Which of the 9 crystals that contain rubidium reaches a volume per atom of 28.865 Å³, within 1.000 Å³, follows from calculations with MACE-MPA-0 in MACE, run for one candidate at a time. Each candidate comes with a known mean atomic mass, given below.

```
candidate      structure  mean atomic mass (u)
Rb5ICl4           P4/mmm                    70
RbK3SeS4             R3m                    46
Cs5RbBr2O2        I4/mmm                    94
Rb3Sb              Fm-3m                    95
Rb2Se       antifluorite                    83
RbKSb2O6          P4/mmm                    46
RbAlSiO4            P6_3                    29
Rb2MnAuCl6         P-3m1                    64
RbCaIBr2            Pmma                    82
```

Earlier results for crystals that contain rubidium show that those with a higher mean atomic mass mostly have a larger volume per atom. This guides the choice of candidates.

RbCaIBr2 comes first and gives 40.941 Å³.

That is too high, so the next candidate has a lower mean atomic mass: Rb2MnAuCl6, with a mean atomic mass of 64 u. It gives 28.729 Å³.

With this match, the search concludes after two runs.